Aim: among 12 crystals that contain nitrogen, find one with a mean nearest-neighbour distance of 2.09 Å, within 0.02 Å. Candidates are calculated one by one with PET-MAD-S 1.6 in UPET 0.3.1.

Candidates with their known mean atomic mass:

```
candidate          mean atomic mass (u)
NbAlN2 (R-3m)                        37
Zr5HfCN5 (Cm)                        60
GaAlN2 (R-3m)                        31
Sc5InN6 (P2/m)                       35
AlIn5N6 (P-4m2)                      57
Sc3GaN4 (Pmm2)                       33
InBPN (P3m1)                         43
TaMo3N4 (P2/m)                       66
Zr2Hf2CN3 (R-3m)                     74
Sc4AlInN6 (Cm)                       34
Zn4Si2GeSnN8 (P1)                    39
LuSbPNF2 (Pm)                        63
```

Guide for the search: in crystals that contain nitrogen, earlier results pair a higher mean atomic mass mostly with a larger mean nearest-neighbour distance.

The first candidate, LuSbPNF2, gives 2.14 Å.

A lower mean atomic mass should lower the result. Candidate AlIn5N6 (57 u) gives 2.10 Å.

This crystal meets the target within tolerance, found after two runs. End of search.